Finding a target density of states near the Fermi level among crystals of space group R-3m

Which of 8 crystals of space group R-3m has a density of states near the Fermi level of 0.445 states/eV per atom, within 0.006 states/eV per atom? To find out, the density of states near the Fermi level is calculated with rev-vdW-DF2 in Quantum ESPRESSO 7.5 for one candidate at a time. The atomic positions and cell shapes had already been relaxed with PBE before the present calculations.

As a guide, the following table lists the known mean atomic mass of each candidate.

```
candidate  mean atomic mass (u)
Ga2SbP                    73.05
TaNbC2                    74.47
NbWC2                     75.19
TiTaC2                    63.21
TiWC2                     63.93
In2SbP                    95.59
PdPt4                    177.35
Al2SbP                    51.67
```

To guide the choice, we rely on earlier results for crystals of space group R-3m: in these, a higher mean atomic mass is mostly found together with a higher density of states near the Fermi level.

For PdPt4, the first candidate, the calculation yields 1.872 states/eV per atom. We are above the target, so a crystal with a lower mean atomic mass comes next. For Ga2SbP, with 73.05 u, the value is 0.448 states/eV per atom. This value lies within the tolerance of the target, so this crystal is the one we were looking for.